At which strain along [0001] under uniaxial stress does the minimum optical phonon frequency of Mg2ZnO3 (P-3m1) reach 154 cm⁻¹, within 1 cm⁻¹? Calculations with PET-OMAD-S in UPET are used to find out. No setting other than -1, 0, +1 and +2 % is available for a run.

Starting at +1 %, the calculation returns 142 cm⁻¹. This is too low, and one run does not show which direction to take. A second run at 0 % gives 147 cm⁻¹.

By a linear estimate from the two most recent runs, the target lies at about -1.4 %. At -1 %, the nearest available setting, the result is 153 cm⁻¹. This meets the tolerance. The search is complete.